Our goal here: a lattice parameter b of 20.267 Å for Al4BSb5 (Imm2), within 0.090 Å, by choosing the right share of Sb replaced by As. All runs are done with SevenNet-0 in SevenNet 0.13.0. You can pick from 0, 40, 60, 80 and 100 %, and no other settings are possible for the runs.

At 80 %, our first calculation gives 19.807 Å.

We are below the target and do not yet know which way to go, so we also run at 40 %. That gives 20.486 Å.

A straight line through the last two runs reaches the target at about 53 %. The nearest setting available is 60 %, which gives 20.212 Å.

This value is close enough to the target, and we stop after three runs.